### Finding the pressure that gives Mo4TeSeS6 (Pm) a chosen volume per atom

This section determines the pressure that brings the volume per atom of Mo4TeSeS6 (Pm) to 17.24 Å³ within 0.09 Å³. The calculations use PBE+D3(BJ) in VASP. The calculations cover only the settings 0, 2, 4 and 8 GPa.

The search opens with a run at 0 GPa. It yields 18.35 Å³. The value so far is too high. Since pressure lowers the volume per atom, the next run moves to 2 GPa, which gives 17.74 Å³. Drawing a straight line through the last two results, we expect the target at about 3.6 GPa. The nearest setting we can use is 4 GPa, which yields 17.28 Å³. With 17.28 Å³ at 4 GPa, we reach the target. The search takes three runs in all.

The runs discussed so far are summarised in the following table, in chronological order.

| pressure (GPa) | volume per atom (Å³) |
|---|---|
| 0 | 18.35 |
| 2 | 17.74 |
| 4 | 17.28 |